The question here is at which biaxial strain in the (001) plane the mean nearest-neighbour distance of Si2GeSn (Pmm2) reaches 2.466 Å, within 0.002 Å. Calculations with r2SCAN in VASP 6.6.1 are used to answer it. The available settings are limited to 0, +1, +2 and +3 %, and no runs are possible between or beyond them.

At 0 %, the first calculation gives 2.456 Å. With the result too low, the choice of the next setting follows from the fact that stretching a crystal usually moves its atoms apart. Running +2 % gives 2.478 Å. A straight line through the last two runs reaches the target at about +0.9 %. The nearest available setting is +1 %, which gives 2.467 Å. With this result inside the tolerance, the search for 2.466 Å is complete after three runs.